Finding the right biaxial strain in its plane for a chosen density of states near the Fermi level in NiSe (single layer)

The goal is a density of states near the Fermi level of 1.344 states/eV per atom for NiSe (single layer), give or take 0.009 states/eV per atom. The question is what biaxial strain in its plane gets there. We use PBE calculations in CP2K to find out. Runs were possible at a fixed set of settings only. These were 0, +1, +2 and +4 %.

The search begins at +1 %, with a result of 1.285 states/eV per atom. This falls short of the target. A single run cannot show the trend, so we test +2 %. It gives 1.238 states/eV per atom.

A linear estimate puts the target at roughly −0.3 %. We try 0 %, the nearest setting, and get 1.339 states/eV per atom. That is within the tolerance, and the search ends.